Locating the strain along [1-100] under uniaxial stress that gives Te (P3_221) a chosen density

Target: a density of 6.665 g/cm³ for Te (P3_221), within 0.008 g/cm³. The setting varied is strain along [1-100] under uniaxial stress, and each run uses LDA in CP2K 2026.2. No settings other than -4.5, -3, -1.5 and 0 % are available for calculation.

Starting at 0 % gives 6.598 g/cm³. -1.5 % is chosen next because the value is too low and stretching a crystal usually lowers its density. It gives 6.641 g/cm³. By a linear estimate the target lies at about -2.3 %. The nearest setting is -3 %, and it returns 6.682 g/cm³. Neither -3 % nor -1.5 %, adjacent among the available settings, lands within the tolerance of the target value, though 6.665 g/cm³ lies between their results. Closest: -3 %, giving 6.682 g/cm³. Interpolating linearly gives roughly -2.4 %.